### Target electron affinity among films with (11-20) faces

Which of 9 films with (11-20) faces has an electron affinity of 3.02 eV, within 0.05 eV? The electron affinity is calculated with LAK in VASP, one candidate at a time. The structures used here are those relaxed with PBE. The table lists the band gap of each candidate, as obtained in earlier calculations.

| candidate | crystal structure | film | band gap (eV) |
|---|---|---|---|
| AlBAs2(11-20) | – | 9 Å, As at the surface | 0.85 |
| Mg2AsI(11-20) | R3m | 4.4 Å | 2.31 |
| Si(11-20) | R-3 | 11.8 Å, H-capped | 1.08 |
| AlInP2(11-20) | R3m | 8.1 Å | 2.06 |
| BiSb(11-20) | R3m | 11.2 Å | 0.29 |
| ScAl2InN4(11-20) | R-3m | 6.2 Å | 0.38 |
| LaBiS3(11-20) | P3m1 | 9.2 Å | 2.45 |
| GaInSb2(11-20) | P3m1 | 9.1 Å | 1.18 |
| TiSiC2(11-20) | R3m | 9.6 Å | 1.04 |

The choice is guided by earlier results for films with (11-20) faces: where the band gap is larger, the electron affinity is mostly smaller.

First candidate: GaInSb2(11-20), giving 3.73 eV. Too high. Next is LaBiS3(11-20), whose band gap is larger at 2.45 eV, giving 3.02 eV. The value falls inside the tolerance, so the search stops with this crystal.